The question was at which pressure the elastic constant C11 of Na (bcc) reaches 30.69 GPa, within 1.00 GPa. We answered it with PBEsol calculations in VASP. Calculations could be set up at 0, 2, 4, 6 and 8 GPa and at no other settings.

We started at 0 GPa, which gave 9.66 GPa. After the first run at the end of the range gave too low a value, the only settings left were on one side of it. We ran 4 GPa next. The result was 24.32 GPa. A linear estimate from the last two runs gave about 5.7 GPa. At 6 GPa, the nearest available setting, the result was 30.22 GPa. It lay within the tolerance, and the search stopped there.